# Selecting from films with (010) faces by minimum direct gap

The task: find one of 13 films with (010) faces whose minimum direct gap is 2.069 eV, within 0.100 eV. We calculate candidates one by one with HSE06 in the unnamed plane-wave code. For each candidate, earlier calculations provide the mean nearest-neighbour distance. We list these values below.

```
candidate       crystal structure    film  mean nearest-neighbour distance (Å)
SrN6(010)                    Fddd  14.4 Å                               1.3765
SrCa4O5(010)                 C2/m   3.4 Å                               2.1558
HfO2(010)                    Pnma   4.9 Å                               2.0051
Sr2MgSb2(010)              Cmc2_1   8.8 Å                               3.0108
InCdAgSe3(010)                 Cm   8.5 Å                               2.5726
Mg2CdSe3(010)                  Cc  19.0 Å                               2.5648
CdGeN2(010)                Pna2_1   3.4 Å                               1.8512
SrW2O6(010)                  C2/m  17.6 Å                               1.9335
Ga2O3(010)                   Pbcn   7.5 Å                               1.8932
Sc2TeS2(010)                 Immm  12.6 Å                               2.5835
CdSiN2(010)                Pna2_1  10.0 Å                               1.8312
Mg2CdSeS2(010)             Cmc2_1   7.1 Å                               2.4166
Mg6Se5S(010)                 C2/m   5.7 Å                               2.6202
```

Earlier data on films with (010) faces show a trend. Those with a larger mean nearest-neighbour distance mostly have a smaller minimum direct gap. We let this trend guide the search.

The first candidate is HfO2(010). Its minimum direct gap comes out as 6.365 eV. The result lies above the target. The next candidate needs a larger mean nearest-neighbour distance. We take Sr2MgSb2(010) (3.0108 Å) and get 1.371 eV. The value falls short. We choose Mg6Se5S(010), whose mean nearest-neighbour distance of 2.6202 Å is smaller. The calculation yields 1.080 eV. The rule of thumb fails for Mg6Se5S(010). Its value moves the wrong way. The mean nearest-neighbour distance explains only part of the trend. The search continues. We need a higher value, so we move to a smaller mean nearest-neighbour distance. Mg2CdSeS2(010) has 2.4166 Å and gives 3.500 eV. The linear estimate gives a mean nearest-neighbour distance of about 2.5370 Å. Of the crystals left, Mg2CdSe3(010) lies nearest, at 2.5648 Å. We get 2.988 eV. This is too high. So we pick a crystal with a larger mean nearest-neighbour distance: Sc2TeS2(010), with 2.5835 Å. It gives 2.122 eV. This is within the tolerance of the target, and the search stops after six runs.